## Finding the share of Ca replaced by Mg at which Ca3N2 (R-3c) attains a chosen lattice parameter c

I sought the share of Ca replaced by Mg at which the lattice parameter c of Ca3N2 (R-3c) reaches 16.3928 Å within 0.1000 Å, using PBEsol calculations in the unnamed code. Calculations can be carried out only at the following settings: 0, 33.3, 50, 83.3 and 100 %.

My first run used 100 % and gave a value of 14.3124 Å.

My first run, at an end of the range of settings, fell short of the target. With every remaining setting on one side of it, I continued with 50 % and obtained 15.4580 Å.

A straight line through the last two runs reaches the target at about 9 %. The nearest available setting is 0 %, which gave 16.4278 Å.

This lies within the tolerance around the target of 16.3928 Å, so I ended the search after three runs.